In this example we search 15 crystals of three elements for a band gap of 3.1 eV, allowing 0.1 eV, and we calculate the band gap of one candidate at a time with LDA in GPAW 26.7.0. The starting point for these calculations was a set of structures already relaxed with HSE06. We already know the mean atomic mass of all the candidates, and it is given in the following table.

\begin{tabular}{lr}
\hline
candidate & mean atomic mass (u) \\
\hline
ZnGa2O4 (spinel) & 38 \\
CdSn4Se5 (I4/m) & 98 \\
Zn6TeS5 (P31m) & 57 \\
K2CO3 (P6\_3/mcm) & 23 \\
AlCuO2 (R-3m) & 31 \\
CuInS2 (R-3m) & 61 \\
GaBN2 (P-4m2) & 27 \\
Zn2GeO4 (I-42d) & 38 \\
AgGaS2 (I-42d) & 60 \\
ZnMoO4 (P2/c) & 38 \\
Ge2Bi2Te5 (Cm) & 133 \\
KNbO3 (cubic perovskite) & 36 \\
Pb3TeSe2 (P2/m) & 151 \\
InCuO2 (R-3m) & 53 \\
CaAl2O4 (P2\_1/m) & 23 \\
\hline
\end{tabular}

Within crystals of three elements, earlier results show that a smaller band gap is mostly found together with a higher mean atomic mass, and we let this guide the choice.

We start with ZnGa2O4, whose band gap comes out as 2.5 eV. As the last result is too low, we pick K2CO3, whose mean atomic mass of 23 u is lower, and find 3.9 eV. If we draw a straight line through the last two results, the target falls at a mean atomic mass of roughly 32 u. The closest remaining candidate is AlCuO2, at 31 u, which yields 2.0 eV. The straight line through the two most recent results reaches the target at a mean atomic mass of about 26 u. Choosing the nearest remaining crystal, GaBN2 with 27 u, we find 3.1 eV. Since this is within the tolerance of the target, this crystal is the one we were looking for.